**Searching crystals that contain cobalt for a given density**

Which of these 11 crystals that contain cobalt has a density of 7.454 g/cm³, within 0.200 g/cm³? We find out by calculating density for one candidate after another with PBE in CP2K.

For guidance, this is the known mean atomic mass of each candidate:

```
candidate             mean atomic mass (u)
LaCo2C2 (I4/mmm)                        56
CoRu2W (P4/mmm)                        111
HfTa2NbAl2Co6 (P3m1)                    87
Ti2CoMo (P2/m)                          63
FeCo (CsCl type)                        57
Al5CoAg (Cm)                            43
Nb3Co12Mo (P4/mmm)                      68
CoPdPt6Si8 (Pm)                         98
Co3PtSi3Ge (Pm)                         66
CoNiSi2Ge2 (P4/mmm)                     53
CrCo (P4/mmm)                           55
```

For crystals that contain cobalt, a higher mean atomic mass has mostly gone with a higher density in earlier results, so that's a useful guide here.

First up is HfTa2NbAl2Co6: 10.688 g/cm³. Too high. Next is FeCo, whose mean atomic mass is lower at 57 u, and it gives 8.244 g/cm³. From a straight line through the last two results, the target sits at about 47 u in mean atomic mass. Nearest of the remaining candidates is Al5CoAg (43 u), which gives 4.668 g/cm³. Too low. Next is LaCo2C2, whose mean atomic mass is higher at 56 u, and it gives 7.564 g/cm³. That matches the target of 7.454 g/cm³ within the tolerance, so this crystal is the one we wanted.